Runs with vdW-DF-cx in SIESTA 5.4.2 search for the biaxial strain in the (001) plane that brings the volume per atom of PbF2 (Pnma) to 16.678 Å³, within 0.030 Å³. The available settings are 0, +1.2, +2.4 and +3.6 %, and nothing in between can be run.

A first calculation at +2.4 % returns 16.468 Å³.

Current value: too low. It is known that stretching a crystal usually gives it more volume. Accordingly, +3.6 % comes next and gives 16.674 Å³.

That is within the tolerance of the target, so the search ends.